## Search over pressure for a chosen effective electron mass of KLiH2S2 (P-4m2)

At which pressure does the effective electron mass of KLiH2S2 (P-4m2) come to 0.304 mₑ, within 0.010 mₑ? This was answered with BLYP calculations in Quantum ESPRESSO 7.5. The geometries came from an earlier relaxation with PBEsol. Runs were possible only at 0, 4, 8, 12 and 16 GPa.

A first calculation at 0 GPa returned 0.517 mₑ.

Since the opening run sat at the edge of the available settings and came out too high, only one direction was left to search. 4 GPa followed and returned 0.462 mₑ.

The last two results, joined by a straight line, pointed to about 15.5 GPa. The nearest setting was 16 GPa, which gave 0.268 mₑ.

A straight line through the two latest runs gave about 13.8 GPa for the target, so the next run was at 12 GPa, the closest available. It gave 0.305 mₑ.

The tolerance was met at this point, and the search for 0.304 mₑ was complete.